Which of 11 films with (10-10) faces that contain platinum has a surface energy of 1.306 J/m², within 0.060 J/m², is settled here by calculating the candidates one after another with PET-MAD-S 1.6 in UPET. Listed in the following table is the mean nearest-neighbour distance of each candidate, as obtained in earlier calculations.

| candidate | crystal structure | film | mean nearest-neighbour distance (Å) |
|---|---|---|---|
| AgPt(10-10) | R-3m | 4.9 Å | 2.6751 |
| Al3Pt2(10-10) | P-3m1 | 10.9 Å | 2.4792 |
| PtAs(10-10) | NiAs type | 6.7 Å | 2.5507 |
| LaInPt(10-10) | P-62m | 13.4 Å | 2.8965 |
| PtIr(10-10) | R-3m | 5.5 Å | 2.6228 |
| CuPtSn2(10-10) | P-3m1 | 10.6 Å | 2.6329 |
| Pt(10-10) | hcp | 12.0 Å | 2.7302 |
| CuPt(10-10) | R-3m | 4.7 Å | 2.5096 |
| AuPt(10-10) | R-3m | 4.9 Å | 2.6784 |
| Al6CuPt2(10-10) | P-3m1 | 10.8 Å | 2.4621 |
| PtPb(10-10) | NiAs type | 7.6 Å | 2.7795 |

As earlier results for films with (10-10) faces that contain platinum show, those with a larger mean nearest-neighbour distance tend to have a lower surface energy, which serves as a guide in choosing candidates.

1. Starting with CuPt(10-10), the calculation gives 2.090 J/m².
2. Too high a result points to a larger mean nearest-neighbour distance, and AuPt(10-10), at 2.6784 Å, is calculated next, yielding 1.329 J/m².

Since the result is close enough to the target of 1.306 J/m², this is the crystal sought, found after two runs.